At which biaxial strain in the (001) plane does the volume per atom of Au2S (Pn-3m) reach 24.938 Å³, within 0.005 Å³? We answer this with r2SCAN calculations in GPAW 26.7.0. Our calculations admit no settings other than -1, 0, +1 and +2 %.

At 0 %, the starting point, the calculation yields 24.888 Å³. The value so far is too low. Since stretching a crystal usually gives it more volume, the next run moves to +1 %, which gives 24.919 Å³. A straight line through the last two runs reaches the target at about +1.6 %. The nearest available setting is +2 %, and it gives 24.935 Å³. Here the result reaches the target of 24.938 Å³ within the tolerance, and the search ends.